There are 13 gallium-doped crystals to choose from. We want one whose substitution energy is -0.54 eV, within 0.10 eV, and we calculate one candidate at a time with PBEsol in VASP. Earlier calculations give the distance to the site's neighbours of each candidate. The table below lists these values.

```
candidate,crystal structure,defect,mean distance to neighbours (Å)
CaCdC2O6,R-3,"Ga-doped, cell of 40 atoms",1.760
ZnS,P6_3mc,"Ga-doped, +1.6% biaxial strain in the (0001) plane, cell of 32 atoms",2.427
MnPt3,Cu3Au type,"Ga-doped, cell of 32 atoms",2.748
Al3Ni,Pmmm,"Ga-doped, cell of 32 atoms",2.756
Al4CuPt,R-3m,"Ga-doped, cell of 24 atoms",2.742
Cu2ZnSnSe4,I-42m,"Ga-doped, cell of 32 atoms",2.440
In2CdSe4,P-42m,"Ga-doped, cell of 28 atoms",2.447
MnCoB4,Pmm2,"Ga-doped, cell of 24 atoms",2.187
AlCdAsSe,R3m,"Ga-doped, cell of 28 atoms",2.475
CaCuH3,cubic perovskite,"Ga-doped, cell of 40 atoms",1.985
Al2CoNi,P4/mmm,"Ga-doped, cell of 32 atoms",2.557
TaAlOs2,Heusler,"Ga-doped, cell of 32 atoms",2.685
CaSiO3,P-1,"Ga-doped, cell of 30 atoms",1.820
```

Earlier results for gallium-doped crystals show that those with a larger distance to the site's neighbours mostly have a lower substitution energy. We use this to guide the choice.

1. The search opens with Ga-doped CaCuH3, whose substitution energy turns out to be 2.01 eV.
2. We are above the target, so the next crystal should have a larger distance to the site's neighbours. Ga-doped AlCdAsSe fits, with 2.475 Å, and gives 0.37 eV.
3. The last two results define a straight line. It reaches the target at a distance to the site's neighbours of roughly 2.747 Å, so we take Ga-doped MnPt3, with 2.748 Å. The result is -0.46 eV.

This is within the tolerance of the target, so this crystal is the one we were looking for.